Search for a target elastic constant C12 among crystals of space group R3

Which of 14 crystals of space group R3 has an elastic constant C12 of 178.3 GPa, within 2.0 GPa? To answer this, the elastic constant C12 is calculated for one candidate at a time with r2SCAN in the unnamed plane-wave code.

Known from earlier calculations, the mean nearest-neighbour distance of the candidates is as follows.

| candidate | mean nearest-neighbour distance (Å) |
|---|---|
| Al2GaInO6 | 1.904 |
| MgZnGe2O6 | 1.895 |
| ScGa3O6 | 1.940 |
| Si13Sn | 2.367 |
| MgZnSn2O6 | 2.033 |
| Al3InO6 | 1.892 |
| ScAl3O6 | 1.883 |
| LaSc2AlO6 | 2.015 |
| TaNbAg2O6 | 2.011 |
| Mg2SiSnO6 | 1.877 |
| ScGaIn2O6 | 2.025 |
| La4Y2O9 | 2.344 |
| MgZnSi2O6 | 1.811 |
| AlGa2InO6 | 1.931 |

Among crystals of space group R3, a larger mean nearest-neighbour distance has mostly gone with a lower elastic constant C12 in earlier results. The choice of candidate follows this.

Calculation begins with MgZnSn2O6, which gives 141.9 GPa.

Since the result falls short of the target, the next candidate is ScAl3O6, with a smaller mean nearest-neighbour distance of 1.883 Å. Its result is 177.2 GPa.

With this value inside the tolerance, the search is complete after two runs.